## Finding a crystal with a chosen lattice parameter a among crystals of space group Im-3m that contain oxygen

This section searches 10 crystals of space group Im-3m that contain oxygen for a lattice parameter a of 8.288 Å, with a tolerance of 0.030 Å. The lattice parameter a is calculated for each candidate in turn, with PBE in VASP 6.6.1. The table below gives the mean atomic mass of every candidate, which is known in advance.

| candidate | mean atomic mass (u) |
|---|---|
| ReW3O12 | 58.11 |
| Ba3SrHf4O12 | 70.28 |
| La3YAl4O12 | 40.28 |
| Ba4Sn3PbO12 | 65.23 |
| Ba4ZrSn3O12 | 59.43 |
| LaY3Al4O12 | 35.28 |
| La4Al3FeO12 | 44.22 |
| BaSr3Hf4O12 | 65.31 |
| Ba4HfSn3O12 | 63.80 |
| Ba4TiSn3O12 | 57.27 |

In earlier results for crystals of space group Im-3m that contain oxygen, mean atomic mass and lattice parameter a have mostly risen together, a higher mean atomic mass going with a larger lattice parameter a. This helps decide which candidate to try.

1. Starting with Ba4HfSn3O12, the lattice parameter a comes out at 8.379 Å.
2. Too high, so Ba4ZrSn3O12 is tried next, with a lower mean atomic mass of 59.43 u. Its result is 8.397 Å.
3. The result for Ba4ZrSn3O12 moved away from the target, against the rule of thumb, so the mean atomic mass is not all that counts. The search continues. To bring the value down, a crystal with a lower mean atomic mass is chosen: Ba4TiSn3O12, at 57.27 u. It gives 8.300 Å.

This is the crystal the search was looking for, found after three runs.